The search varies the biaxial strain in the (001) plane until the net spin moment per atom of HfCoWSi2 (I-4m2) matches 0.24 μB within 0.01 μB, using PBEsol in VASP. Runs are possible at -1.5, 0, +1.5 and +3 % only.

A first run at +3 % returns 0.12 μB. The opening run takes the outermost setting and falls short of the target. No setting lies further out, so the next candidate is 0 %. It gives 0.19 μB.

By a linear estimate from the last two runs, the target lies at about -2.1 %. At the nearest setting, -1.5 %, the result is 0.23 μB. The value falls within the tolerance of the target, which ends the search.

The table that follows collects the runs described above in chronological order.

```
strain (%)  net moment per atom (μB)
3                               0.12
0                               0.19
-1.5                            0.23
```